This search asks which of 14 crystals of space group Pmn2_1 reaches a minimum direct gap of 3.30 eV, within 0.20 eV. We use r2SCAN in VASP 6.6.1 and calculate one candidate at a time. Keep in mind that a different method, PBE, was used to relax the crystal structures before these calculations were done. The mean atomic mass is already known for every candidate and is listed in the table below.

```
candidate  mean atomic mass (u)
RuTeSe                    102.5
Li3SbO4                    25.8
TiSiO4                     23.3
Li3BiO4                    36.7
GaHO2                      25.7
MgPbF4                     51.2
Al2SeS                     41.2
InAlN2                     42.5
Li3AsO4                    20.0
TiWO5                      44.5
WSnO5                      54.6
Li3PO4                     14.5
HfMoO5                     50.6
TaNbO5                     50.6
```

To choose among the candidates, we relied on a trend seen in earlier results for crystals of space group Pmn2_1: a higher mean atomic mass mostly goes with a smaller minimum direct gap.

1. The first candidate is Al2SeS, and its minimum direct gap comes out as 2.07 eV.
2. The result is below the target. Following the rule of thumb, we turn to a lower mean atomic mass and try GaHO2 (25.7 u), which gives 3.63 eV.
3. A straight line through the last two results puts the target at a mean atomic mass of about 29.0 u. Of the candidates left, Li3SbO4 comes nearest, with 25.8 u, and it gives 3.28 eV.

With this result the crystal meets the requirement, and the search stops.